**Picking a crystal with a set formation energy from crystals that contain lead**

The question is which of 14 crystals that contain lead has a formation energy of 0.413 eV/atom, within 0.100 eV/atom. To answer it, the formation energy is calculated with PBEsol in CP2K, one candidate after the other.

Earlier calculations give the volume per atom for every candidate, as shown in the table.

| candidate | structure | volume per atom (Å³) |
|---|---|---|
| BaTi2PbS6 | P4/mmm | 21.580 |
| Sr2TiPbO6 | Amm2 | 14.291 |
| SiPb2 | Imm2 | 33.893 |
| Pt2Pb3SeS4 | Cm | 22.556 |
| ZrTiPb2O6 | Pmm2 | 13.792 |
| BaSn2PbO6 | P4/mmm | 14.439 |
| Zn2PbTe2Se | Cm | 30.734 |
| TiSnPb2O6 | R3m | 13.274 |
| ZnPb4TeSe4 | P3m1 | 30.027 |
| CdPb3Se4 | Pm-3m | 27.940 |
| Cu2HgPbTe4 | I-42m | 31.384 |
| Cd3PbSe2S2 | I4/mmm | 22.991 |
| ZnPdPb2 | Pmm2 | 23.899 |
| Si4Ge4PbC | Cm | 20.671 |

The choice here is guided by earlier results for crystals that contain lead: a larger volume per atom mostly comes with a higher formation energy.

The first candidate is Zn2PbTe2Se, and its formation energy comes out as −0.305 eV/atom.

The value falls short of the target, so the next choice is SiPb2, whose volume per atom is larger at 33.893 Å³. Its result is 0.442 eV/atom.

The result is close enough to 0.413 eV/atom, so this crystal is the one the search was looking for.